At what biaxial strain in the (001) plane does the density of WSiGe (Pm) come to 10.46 g/cm³, within 0.03 g/cm³? To answer this, we carried out PBE calculations with VASP. Runs could be performed only at -2, -1, 0, +1 and +2 %.

We started at -2 %, which gives 11.17 g/cm³. Our value is too high. We know that stretching a crystal usually lowers its density, so the next setting to try is 0 %, and it yields 10.82 g/cm³. A straight line through the last two runs reaches the target at about +2.1 %. The nearest available setting is +2 %, which gives 10.47 g/cm³. This value is close enough to the target of 10.46 g/cm³, and no further runs are needed.